# Finding a crystal with a set effective electron mass among crystals that contain sulfur

Which of 8 crystals that contain sulfur reaches an effective electron mass of 0.53 mₑ, within 0.02 mₑ? We answer this with PBEsol in VASP, calculating one candidate at a time. A prior relaxation with LDA provides the crystal structures for these calculations.

Earlier calculations supply these values of the band gap for the candidates:

| candidate | structure | band gap (eV) |
|---|---|---|
| Zn3Cd2Se2S3 | R3m | 0.8 |
| SiGe3Se4S4 | P1 | 1.4 |
| In4SeS5 | C2 | 0.4 |
| Si3GeSe4S4 | P1 | 1.7 |
| SiGeSe2S2 | P1 | 1.4 |
| SrAu2S4 | I4_1/a | 0.8 |
| Zr2SN2 | P6_3/mmc | 0.5 |
| RbNa5S6 | Amm2 | 0.7 |

The search draws on a trend from earlier results: crystals that contain sulfur with a larger band gap mostly have a larger effective electron mass.

Zn3Cd2Se2S3 comes first and gives an effective electron mass of 0.12 mₑ.

Since the value is too low, we move to a larger band gap and calculate SiGe3Se4S4 (1.4 eV), which yields 0.53 mₑ.

This is the crystal the search looks for, so the search stops.